## Finding the biaxial strain in the (001) plane that gives AlSb (zinc blende) the wanted volume per atom

We want to find the biaxial strain in the (001) plane at which AlSb (zinc blende) has a volume per atom of 29.31 Å³, within 0.02 Å³. The runs are done with PBEsol in Quantum ESPRESSO. Keep in mind that calculations are available only at 0, +0.5, +1 and +1.5 %, so the answer has to be one of these settings.

We start at 0 % and obtain 29.15 Å³. So far the result is too low. Recall that stretching a crystal usually gives it more volume. Following that, we try +1 % next and obtain 29.44 Å³. Drawing a straight line through the last two results, we expect the target at about +0.55 %. The nearest setting we can use is +0.5 %, and it gives 29.30 Å³. That is close enough to the target of 29.31 Å³, and the search ends after three runs.

Below, the runs described above are listed in the order in which they were carried out.

```
strain (%)  volume per atom (Å³)
0                          29.15
1                          29.44
0.5                        29.30
```